In this example, the question is at which strain along [110] under uniaxial stress the band gap of CaTiO3 (I4/mcm) reaches 2.315 eV, within 0.005 eV. To answer it, we run calculations with PBEsol in SIESTA. Before these calculations, the crystal structures had been relaxed with HSE06. In this tutorial, the only settings we can run are -1.5, -0.75, 0, +0.75 and +1.5 %.

Our first try is at 0 %, and it gives 2.292 eV. Since the result is too low and a single run cannot show the direction, we try -1.5 % next, which gives 2.341 eV. Next, we draw a straight line through the last two points. It meets the target near -0.70 %, so we run at -0.75 %, the closest setting, and get 2.315 eV. With 2.315 eV at -0.75 %, we have reached the target. The search took three runs.

All of the runs discussed so far are collected in the following table, from first to last.

| strain (%) | band gap (eV) |
|---|---|
| 0 | 2.292 |
| -1.5 | 2.341 |
| -0.75 | 2.315 |